Finding the strain along [0001] under uniaxial stress that gives Al2O3 (R-3c) a chosen minimum direct gap

This section searches for the strain along [0001] under uniaxial stress that brings the minimum direct gap of Al2O3 (R-3c) to 7.17 eV, to within 0.03 eV, using HSE06@PBE calculations in GPAW. Structural relaxation had been done earlier, with PBE. For this question the available settings are 0, +1.5, +3 and +4.5 %. No other values can be computed.

The first run, at 0 %, gives 7.69 eV. The search began at the edge of the available settings, where the result came out too high. This leaves one direction open, and the run with +1.5 % gives 7.57 eV.

The result approached the target but fell short, so the search continues at +4.5 %, which gives 7.18 eV. The target, 7.17 eV, is reached within the tolerance, so the search ends.